Searching over biaxial strain in the (001) plane for a target volume per atom in Sr2TiMnO6 (P4/mmm)

I looked for the biaxial strain in the (001) plane at which Sr2TiMnO6 (P4/mmm) has a volume per atom of 11.669 Å³, allowing 0.030 Å³ either way, and used PBE in VASP for every run. The available settings are -1.6, -0.8, 0, +0.8 and +1.6 %. No runs are possible between or beyond these values.

The search began at 0 %, with a result of 11.775 Å³. The current value is too high. Stretching a crystal usually gives it more volume, so I chose -1.6 % as the next setting. It gave 11.525 Å³.

Drawing a straight line through the last two results, I expected the target near -0.68 %. The closest setting I could use was -0.8 %, which gave 11.649 Å³. Since this lies within the tolerance, no further runs were needed. The search took three runs in total.